# Finding the pressure at which Cu2HgSiS4 (I-42m) reaches a target change in volume per atom

At which pressure does the change in volume per atom of Cu2HgSiS4 (I-42m) reach -4.344 %, within 0.300 %? Runs with PBEsol in GPAW 26.7.0 answer this. The available settings are 2, 4, 6 and 8 GPa. No other setting can be run.

First, 2 GPa: the run gives -2.226 %. The opening run, at the extreme setting, gave a value above the target. That leaves settings on a single side, and 4 GPa came next, with a result of -4.197 %. That result is within the tolerance, and the search stops after two runs.